The aim is the thickness of a film with (010) faces that brings the density of states near the Fermi level of TiAl6Mo (C2/m) to 1.117 states/eV per atom within 0.030 states/eV per atom. The calculations use PBE in VASP 6.6.1. Calculations are available only at 3.8, 5.7, 7.6 and 9.5 Å.

The first run, at 5.7 Å, gives 0.649 states/eV per atom. Since the result falls short of the target and the direction of change is not yet known, a second run follows at 9.5 Å, yielding 0.556 states/eV per atom. The direction of the last step was wrong. The run at 3.8 Å, on the opposite side, yields 1.111 states/eV per atom. This result lies within the tolerance, which ends the search after three runs.

The following table summarizes all runs in the order in which they were carried out.

\begin{tabular}{lr}
\hline
thickness (Å) & DOS within 0.2 eV of the Fermi level (states/eV per atom) \\
\hline
5.7 & 0.649 \\
9.5 & 0.556 \\
3.8 & 1.111 \\
\hline
\end{tabular}